Search over biaxial strain in the (11-20) plane for the target strain normal to the plane of KTiS2 (R-3m)

The question is which biaxial strain in the (11-20) plane gives KTiS2 (R-3m) a strain normal to the plane of 1.122 %, within 0.200 %. It was answered by calculations with MACE-MPA-0 in MACE 0.3.16. Bear in mind that we can only look at -3, -1.5, +1.5 and +3 %, since those are the settings for which runs can be done here.

A first calculation at -3 % yields 2.380 %.

The value so far is too high. Since a crystal that is stretched in a plane usually gets thinner across it, the next setting to try is -1.5 %, which gives 1.101 %.

That meets the target within the tolerance, which ends the search after two runs.

To hit 1.122 % exactly, interpolation between the runs suggests a setting of about -1.52 %.